# Screening films that contain iodine by their electron affinity

Which of 8 films that contain iodine has an electron affinity of 5.7 eV, within 0.1 eV? To find out, we calculate the electron affinity with LDA in CP2K 2026.2, one candidate at a time. The structures themselves come from an earlier relaxation with PBE, not from the method used for the properties.

The following table gives, for each candidate, the band gap found in earlier calculations.

```
candidate        crystal structure    film  band gap (eV)
Bi4AsTe4I(010)                C2/m   8.7 Å          0.303
Tl3ICl2(11-20)               P-6m2   4.6 Å          2.666
NaAlAsI(110)                  Fmmm  11.7 Å          0.564
Cs6IClO2(11-20)              P-6m2  12.2 Å          0.847
Cs2SnI6(111)                 Fm-3m  13.9 Å          0.260
Cu2HgI4(101)                 I-42m   5.6 Å          1.288
CsTlICl(110)                  P4mm  10.6 Å          2.778
KIO4(001)                   I4_1/a  13.0 Å          2.554
```

Earlier results for films that contain iodine show that those with a larger band gap mostly have a smaller electron affinity. We used this to guide our choice of candidates.

The first candidate is Bi4AsTe4I(010), and its electron affinity comes out as 4.8 eV. That is too low. The next candidate should have a smaller band gap, so we choose Cs2SnI6(111), with 0.260 eV, and obtain 5.7 eV. That matches the target of 5.7 eV, and so this crystal is the one sought. The search took two runs in total.